## Tuning the band gap of H2SeC4N (P2_1/c) by pressure

We look for the pressure that brings the band gap of H2SeC4N (P2_1/c) to 3.021 eV, within 0.006 eV, calculating each setting with mBEEF in VASP 6.6.1. Before these calculations, the structures were relaxed with HSE06+D3. Only the settings 0, 0.5, 1 and 1.5 GPa are available, so the search is limited to these values.

We start at 0 GPa and get 3.151 eV. The value from the first run, made at the extreme setting, is too high. With only one direction left, we take 1 GPa next. The result is 3.065 eV.

The linear estimate from the last two runs puts the target near 1.51 GPa. We run at 1.5 GPa, the closest setting available, and get 3.024 eV. The value lies within the tolerance of the target, so no further runs are needed.